Goal: among 12 crystals of space group R-3c, find one with a minimum direct gap of 2.12 eV, within 0.10 eV. Minimum direct gap is calculated one candidate at a time with PBEsol in GPAW. These calculations start from structures relaxed with PBE.

Available beforehand: mean atomic mass for every candidate.

| candidate | mean atomic mass (u) |
|---|---|
| MgCO3 | 16.9 |
| Sr3CaPtO6 | 54.0 |
| LiTaO3 | 47.2 |
| Al2O3 | 20.4 |
| LiNbO3 | 29.6 |
| CdCO3 | 34.5 |
| Sr3MgPtO6 | 52.6 |
| Sr3CdPtO6 | 60.6 |
| LuYO3 | 62.4 |
| Sc2O3 | 27.6 |
| CaCO3 | 20.0 |
| ScF3 | 25.5 |

Among crystals of space group R-3c, earlier results link a higher mean atomic mass to a smaller minimum direct gap in most cases. The search uses this to pick the next candidate. Run 1, LiTaO3: 3.21 eV. Result too high. Next candidate Sr3CdPtO6, mean atomic mass 60.6 u, higher than before. Result 2.06 eV. This crystal meets the target within tolerance. The search stops here.